The pressure at which InNi2 (P6_3/mmc) reaches a target volume per atom

The aim is to find the pressure at which the volume per atom of InNi2 (P6_3/mmc) reaches 13.639 Å³, to within 0.030 Å³. This is determined from calculations with PBE in GPAW. Results can only be obtained for 0, 2, 4 and 6 GPa.

A first run at 0 GPa yields 14.074 Å³. At this stage the result is too high. It is known that pressure lowers the volume per atom, so the search moved to 4 GPa, which gave 13.698 Å³. Continuing in the same direction, the next run at 6 GPa gives 13.530 Å³. Neither 4 GPa nor 6 GPa gives a result within the tolerance, although the target, 13.639 Å³, lies between them. The closer of the pair is 4 GPa, at 13.698 Å³. Interpolating linearly between them gives an estimate of about 4.7 GPa.

The table below gives every run, in chronological order.

```
pressure (GPa)  volume per atom (Å³)
0                             14.074
4                             13.698
6                             13.530
```